The task was to determine the pressure that brings the minimum direct gap of K2Te (antifluorite) to 2.787 eV within 0.030 eV. I used PBE in FLEUR MaX-R8.1 for this. The calculations used crystal structures that had previously been relaxed with PBEsol. Only the settings 0, 1.5, 3 and 4.5 GPa can be run, and no values in between.

At 0 GPa, the first calculation gave 2.337 eV.

1.5 GPa was tried next, because the first run, made at the end of the range of settings, gave a value that was too low and left candidates on one side only. It gave 2.585 eV.

The last two runs, joined by a straight line, suggest about 2.7 GPa. At 3 GPa, the nearest setting available, the result was 2.782 eV.

As this is within the tolerance, no further runs were needed. The search took three runs in total.